Crystals of two elements: a search by maximum zone-centre phonon frequency without LO shift

The task is to find, among 16 crystals of two elements, a crystal whose maximum zone-centre phonon frequency without LO shift is 254 cm⁻¹ within 20 cm⁻¹. I run PBE in Quantum ESPRESSO 7.5 for one candidate after another. Before starting, I list the volume per atom of the candidates, which earlier calculations have already provided.

```json
[
  {"candidate": "NaBr (rock salt)", "volume per atom (Å³)": 27.534},
  {"candidate": "SiPb (rock salt)", "volume per atom (Å³)": 25.137},
  {"candidate": "MgC2 (I4/mmm)", "volume per atom (Å³)": 12.498},
  {"candidate": "CdF2 (fluorite)", "volume per atom (Å³)": 13.780},
  {"candidate": "GaN (zinc blende)", "volume per atom (Å³)": 11.793},
  {"candidate": "LiMg (CsCl type)", "volume per atom (Å³)": 20.220},
  {"candidate": "MnPt3 (Cu3Au type)", "volume per atom (Å³)": 15.094},
  {"candidate": "NbAs (I4_1md)", "volume per atom (Å³)": 17.767},
  {"candidate": "Cs2S (antifluorite)", "volume per atom (Å³)": 46.104},
  {"candidate": "BaH2 (fluorite)", "volume per atom (Å³)": 21.249},
  {"candidate": "PtS (P4_2/mmc)", "volume per atom (Å³)": 19.004},
  {"candidate": "Au2Pb (cubic Laves)", "volume per atom (Å³)": 22.280},
  {"candidate": "SrSi2 (I4/mmm)", "volume per atom (Å³)": 28.478},
  {"candidate": "TaAs (I4_1md)", "volume per atom (Å³)": 17.642},
  {"candidate": "HgTe (zinc blende)", "volume per atom (Å³)": 37.031},
  {"candidate": "NaCl (rock salt)", "volume per atom (Å³)": 23.168}
]
```

In earlier results for crystals of two elements, the volume per atom and the maximum zone-centre phonon frequency without LO shift mostly move in opposite directions: a larger volume per atom usually means a lower maximum zone-centre phonon frequency without LO shift. I let this guide the search. For GaN, the first candidate, I get a maximum zone-centre phonon frequency without LO shift of 518 cm⁻¹. Since the value is too high, I move to TaAs, whose volume per atom is larger at 17.642 Å³. The result is 251 cm⁻¹. This is the crystal I was looking for, so the search ends after two runs.